Objective: the share of Ge replaced by Si at which Ge2SnN4 (Pm) has a longitudinal speed of sound of 7.06 km/s, to within 0.07 km/s. Method: PET-MAD-S 1.6 as implemented in UPET. Calculations are available only at the following settings: 0, 25, 50, 75 and 100 %.

Starting at 100 %, the calculation returns 7.58 km/s. With the first result, obtained at the end of the range, exceeding the target, the remaining candidates all lie on one side. 75 % follows and yields 7.23 km/s. The last step moved toward the target but not far enough. The next run, at 25 %, gives 6.29 km/s. The results at 25 % and 75 % bracket the target. A run at 50 %, between them, yields 6.87 km/s. No setting meets the tolerance. The target of 7.06 km/s lies between the results for 50 % and 75 %, which are neighbouring settings, but neither result is close enough. The closest is 75 %, at 7.23 km/s. Linear interpolation between the two places the target at about 63 %.

All runs described above are listed below in the order performed.

| share replaced (%) | longitudinal speed of sound (km/s) |
|---|---|
| 100 | 7.58 |
| 75 | 7.23 |
| 25 | 6.29 |
| 50 | 6.87 |